**Finding a crystal with a specified transverse speed of sound among crystals that contain tin**

Which of 9 crystals that contain tin reaches a transverse speed of sound of 3.4 km/s, within 0.1 km/s? We answer by computing candidates in turn with MACE-MPA-0 in MACE.

We list the candidates together with their known mean atomic masses.

\begin{tabular}{lr}
\hline
candidate & mean atomic mass (u) \\
\hline
Mg4Si3SnN8 (P3m1) & 26 \\
TiSiSn2O8 (P-1) & 37 \\
ZrHf2SnO8 (C2/m) & 58 \\
Sr2RuSnO6 (Fm-3m) & 49 \\
HfSiSn2O8 (P-1) & 48 \\
SnS2 (I-42d) & 61 \\
Ge3SnTe4 (C2/m) & 106 \\
ZnCdSn2As4 (I-4) & 89 \\
Zr2TiSnO8 (C222) & 40 \\
\hline
\end{tabular}

In earlier results for crystals that contain tin, a higher mean atomic mass usually accompanies a lower transverse speed of sound. Candidates are chosen with this in mind.

The first candidate is SnS2. Its transverse speed of sound comes out as 1.5 km/s.

The value lies below the target, so we move to a lower mean atomic mass. Mg4Si3SnN8 has 26 u and gives 3.6 km/s.

A linear estimate from the last two results suggests a mean atomic mass near 29 u. The closest remaining candidate is TiSiSn2O8, with 37 u. Its result is 4.4 km/s.

Contrary to the trend, TiSiSn2O8 takes us further from the target. This shows that the mean atomic mass does not decide everything. We continue. Since the value is above the target, we try ZrHf2SnO8, with a higher mean atomic mass of 58 u. This gives 3.3 km/s.

This lies within the tolerance, so this crystal is the one looked for.